## Screening mercury-doped crystals for a target substitution energy

This brief records a search among 12 mercury-doped crystals for a substitution energy of 1.4 eV (tolerance 0.1 eV). Each candidate is calculated in turn with MACE at the MACE-MPA-0+D3(BJ) level. For each candidate, the distance to the site's neighbours has already been calculated. These values are as follows.

```
candidate   crystal structure                      defect  mean distance to neighbours (Å)
GaInAs2                   R3m  Hg-doped, cell of 28 atoms                             2.61
Ga4SeS3                    Cm  Hg-doped, cell of 32 atoms                             2.63
Al4TeSeS2                P3m1  Hg-doped, cell of 32 atoms                             2.68
AlAgS2                  I-42d  Hg-doped, cell of 32 atoms                             2.53
InP               zinc blende  Hg-doped, cell of 32 atoms                             2.57
CsKScAgCl6              F-43m  Hg-doped, cell of 40 atoms                             2.73
CdTe                   P3_121  Hg-doped, cell of 24 atoms                             2.87
Al2In3As5                 R3m  Hg-doped, cell of 40 atoms                             2.61
Al4AsP3                  Amm2  Hg-doped, cell of 32 atoms                             2.57
Cu2AgPS4                I-42m  Hg-doped, cell of 32 atoms                             2.54
NaLiNb2O6                  R3  Hg-doped, cell of 40 atoms                             2.43
Ga4In2AsP5                 Cm  Hg-doped, cell of 24 atoms                             2.52
```

Among mercury-doped crystals, a larger distance to the site's neighbours has in earlier results mostly gone together with a lower substitution energy. The search makes use of this tendency.

Calculation begins with Hg-doped Al4AsP3, which gives 1.9 eV.

The result is too high, so a crystal with a larger distance to the site's neighbours is taken next: Hg-doped Ga4SeS3, with a distance to the site's neighbours of 2.63 Å. It gives 1.4 eV.

This is the crystal that was sought, and the search ends here.